The task is to find the pressure at which Al2InP3 (P3m1) has a lattice parameter c of 9.5694 Å, to within 0.0100 Å. I use PBE+D3(BJ) in GPAW for the runs. The available settings are 0, 2, 4, 6 and 8 GPa. I cannot run the calculation at any other value.

The run at 0 GPa comes first and gives 9.7091 Å. At this point the result was too high. It is known that pressure usually shortens the lattice parameters, so the next run used 2 GPa and gave 9.6344 Å. A straight line through the last two runs reaches the target at about 3.7 GPa. The nearest available setting is 4 GPa, which gives 9.5670 Å. That is within the tolerance, so the search stops here.